# Which of the crystals that contain sulfur has the maximum zone-centre phonon frequency without LO shift we want

We have 10 crystals that contain sulfur and want one whose maximum zone-centre phonon frequency without LO shift is 243.4 cm⁻¹, give or take 10.0 cm⁻¹. We calculate the maximum zone-centre phonon frequency without LO shift for one candidate after another with PET-MAD-S 1.6 in UPET. We already know the mean atomic mass of every candidate, so we list it here:

| candidate | structure | mean atomic mass (u) |
|---|---|---|
| LaCuSO | P4/nmm | 62.6 |
| Zr4Te3SeS4 | R3m | 79.6 |
| SnBi2Te2S2 | I-4m2 | 122.3 |
| NaLuS2 | R-3m | 65.5 |
| Hf2H4SeS | P4/mmm | 59.0 |
| SnAs2Te2S2 | I-4m2 | 84.0 |
| HgPb2Te2S | P3m1 | 150.4 |
| Ge2SnTe2S | Cm | 91.9 |
| SnSb2Te2S2 | I-4m2 | 97.4 |
| ZrHfTa2S8 | P422 | 74.0 |

Among crystals that contain sulfur, a higher mean atomic mass mostly goes with a lower maximum zone-centre phonon frequency without LO shift, judging by earlier results. That guides our choice here.

We begin with Ge2SnTe2S and get 223.3 cm⁻¹.

Too low. We move to a lower mean atomic mass and take SnAs2Te2S2, whose mean atomic mass is 84.0 u. It gives 240.4 cm⁻¹.

So this is the crystal we are looking for, and we stop after two runs.